## Selecting among crystals of two elements by their bulk moduli

Among 12 crystals of two elements, I look for a bulk modulus of 82.7 GPa within 7.0 GPa. Each candidate is calculated in turn with PBE in the unnamed code. Earlier calculations give the volume per atom for each candidate, as summarised below.

| candidate | structure | volume per atom (Å³) |
|---|---|---|
| BaSe | rock salt | 36.9 |
| Fe4N | Pm-3m | 10.9 |
| Ag2S | Cmcm | 22.6 |
| TaP | I4_1md | 15.9 |
| Si7Ge | P-43m | 20.8 |
| InSb7 | Im-3m | 27.3 |
| Al5W | P6_322 | 15.5 |
| Ga2O3 | R-3c | 10.1 |
| Ta6Cr7 | R-3m | 14.8 |
| NbPb2 | P6_222 | 23.7 |
| CaPd5 | P6/mmm | 18.4 |
| LaAs | zinc blende | 39.4 |

Earlier results for crystals of two elements show that those with a larger volume per atom mostly have a lower bulk modulus. I use this trend to guide the choice of the next candidate.

A first calculation for BaSe yields 36.0 GPa. The value lies below the target, so I select InSb7, with a smaller volume per atom of 27.3 Å³. I find 55.7 GPa. Following a straight line through the last two results, the target should lie near a volume per atom of 14.1 Å³. The closest remaining candidate, Ta6Cr7 at 14.8 Å³, gives 229.4 GPa. A straight line through the last two results puts the target at a volume per atom of about 25.4 Å³. Of the remaining candidates, NbPb2 (23.7 Å³) comes closest and gives 84.2 GPa. The value agrees with 82.7 GPa within the tolerance, so this crystal is the answer to the search.